The task is to find the strain along [1-100] under uniaxial stress at which W3MoSe4S4 (P3m1) has a minimum direct gap of 1.170 eV, within 0.010 eV, using PBE+D3(BJ) in GPAW 26.7.0. The choice is limited to -2.4, -1.2, 0, +1.2 and +2.4 %, since runs are possible only there.

At +2.4 %, the first run gives 1.030 eV. Too low at the end of the range: the first run leaves only one side to search. Running +1.2 % next gives 1.098 eV.

A linear estimate from the last two runs puts the target near -0.1 %. The closest available setting is 0 %, which gives 1.167 eV. That lies close enough to the target of 1.170 eV, and the search stops here.